Among 8 crystals that contain oxygen, which one has an elastic constant C11 close to 419.91 GPa? We accept anything within 10.00 GPa. Each run is a PBE calculation in VASP 6.6.1. Earlier calculations already give the formation energy for each candidate. The table shows them.

| candidate | structure | formation energy (eV/atom) |
|---|---|---|
| SnSiO4 | P-42_1m | -2.0179 |
| Cs2SnH6O6 | R-3 | -1.3206 |
| MgSiO3 | R-3 | -2.7189 |
| CsRbCl2O6 | R3m | -0.7558 |
| HfGeO4 | I4_1/a | -2.6016 |
| ScIn3O6 | R3 | -2.0348 |
| PdAs2O6 | P-31m | -0.8948 |
| LiNbO3 | R-3 | -2.5960 |

Earlier results for crystals that contain oxygen show a trend. Those with a higher formation energy mostly have a lower elastic constant C11. We use this to guide the choice. First up is Cs2SnH6O6, which gives 29.39 GPa. We fell short. So we pick HfGeO4, which has a lower formation energy of -2.6016 eV/atom. The result is 394.05 GPa. Draw a straight line through the last two results. It puts the target at a formation energy of about -2.6924 eV/atom. Of the crystals left, MgSiO3 comes nearest, at -2.7189 eV/atom. It gives 420.29 GPa. That result falls inside the tolerance. The search ends here with this crystal, after three runs.